# Finding a target bulk modulus among crystals that contain gallium

The task here is to find, among 13 crystals that contain gallium, a crystal whose bulk modulus is 176 GPa within 5 GPa. Each candidate is calculated in turn with PBE in the unnamed plane-wave code. For each candidate, the formation energy is already known from earlier calculations, and we list it below.

| candidate | structure | formation energy (eV/atom) |
|---|---|---|
| ScGaIn2O6 | P-6m2 | -2.078 |
| Al2GaAsN2 | Imm2 | -0.642 |
| GaAlSb2 | R3m | -0.168 |
| GaFe2Co | P4/mmm | -0.123 |
| GaAs | NiAs type | 0.001 |
| Ga3InSb4 | Amm2 | -0.137 |
| ScAl2GaO6 | P2_1/c | -2.637 |
| Sc3GaIn2N6 | C2/m | -0.753 |
| AlGa2Sb2As | P3m1 | -0.218 |
| AlGa2InO6 | R3 | -1.993 |
| Ga2SbAs | Pmc2_1 | -0.223 |
| Ga3InN4 | P-43m | -0.255 |
| AlGa2InSb3As | Cm | -0.159 |

We know from earlier results that, within crystals that contain gallium, a higher formation energy usually comes with a lower bulk modulus, and we let this guide the choice.

The first candidate is Al2GaAsN2. Its bulk modulus is 124 GPa. To raise the value, the next candidate is AlGa2InO6, with a lower formation energy, namely -1.993 eV/atom. Its result is 184 GPa. To bring the value down, the next candidate is Sc3GaIn2N6, with a higher formation energy, namely -0.753 eV/atom. Its result is 180 GPa. With this value inside the tolerance, the search is complete after three runs, and this crystal is the one sought.